Which of 11 crystals of space group Imm2 has a formation energy of -0.322 eV/atom, within 0.070 eV/atom? The formation energy is determined for one candidate at a time with SevenNet 0.13.0 using SevenNet-0.

Earlier calculations provide the volume per atom for every candidate, as summarised below.

| candidate | volume per atom (Å³) |
|---|---|
| Al3As2P | 22.57 |
| Na2LiAg2F5 | 13.56 |
| MgZn2O3 | 12.38 |
| Ga3As2P | 22.69 |
| ZrHfTi2O8 | 11.87 |
| KYCuO3 | 13.87 |
| In3As2P | 28.34 |
| W3Si5Ge | 13.96 |
| ZnSiO3 | 8.97 |
| Ga3PN2 | 14.83 |
| NbCrWN3 | 10.28 |

Earlier results for crystals of space group Imm2 point to a common trend: where the volume per atom is larger, the formation energy is mostly higher as well. This relation guided the choice of candidates. The first calculation, for Ga3PN2, returns -0.182 eV/atom. Too high a result leads next to W3Si5Ge, whose volume per atom of 13.96 Å³ is smaller, and the calculation gives -0.339 eV/atom. This value matches the target of -0.322 eV/atom within the tolerance, so this crystal is the one sought.